# Tuning the density of SrTi2PbO6 (P4/mmm) through the biaxial strain in the (001) plane

Using Quantum ESPRESSO and PBE, we look for the biaxial strain in the (001) plane at which the calculated density of SrTi2PbO6 (P4/mmm) equals 6.63 g/cm³, allowing a deviation of 0.01 g/cm³. Keep in mind that runs are available only at -0.75, 0, +0.75 and +1.5 %, so the answer has to be one of these values.

As a starting point we take 0 %, and the result is 6.56 g/cm³. Our current result is too low, and we know that stretching a crystal usually lowers its density. This tells us which side of the range to search, and the next run, with -0.75 %, gives 6.62 g/cm³. Since the value now falls within the tolerance, no further runs are needed, and the search finishes after two runs.